### A search over strain along [11-20] under uniaxial stress for the wanted minimum direct gap of WMo3Te8 (P-6m2)

Take WMo3Te8 (P-6m2). We change its strain along [11-20] under uniaxial stress until the minimum direct gap is 0.92 eV, within 0.01 eV. The calculations are rVV10, done in the unnamed plane-wave code. There are runs at -3, -2, -1 and 0 %. Those are the only settings we can use.

The first run is at 0 %. It gives 0.86 eV.

At the extreme setting used first, the computed value is too low. The remaining settings lie on a single side, and -2 % is taken next. It gives 0.92 eV.

This meets the target 0.92 eV within the tolerance. No more runs are needed.